I wanted to find the pressure at which SiO2 (P3_221) had a volume per atom of 11.776 Å³, to within 0.080 Å³, and ran PET-OMat-S calculations in UPET to find it. The set of settings open to calculation was 0, 1.5, 3 and 6 GPa, and nothing else.

The first run, at 0 GPa, gave 13.293 Å³. The result so far was too high, and pressure lowers the volume per atom. That pointed to 3 GPa as the next setting, which gave 12.410 Å³. From a linear estimate based on the last two runs, the target lay at about 5.2 GPa. I used 6 GPa, the nearest setting available, and got 11.727 Å³. That was within the tolerance of the target, so the search stopped there.